Here's a search for the share of As replaced by P at which AlGa4Sb3As2 (Cm) has a lattice parameter a of 4.1918 Å (tolerance 0.0040 Å). All runs are PBE, done in the unnamed plane-wave code. Only 0, 25, 50, 75 and 100 % are available as settings for the runs, so intermediate values can't be checked directly.

I started at 25 % and got 4.2478 Å. Too high. With only one point it isn't clear which way to move, so I tried 75 % next and got 4.2112 Å. That moved the right way but not far enough, so the next run is further on, at 100 %. It gives 4.1931 Å. That sits within the tolerance of the target, so no further runs are needed. Total: three runs.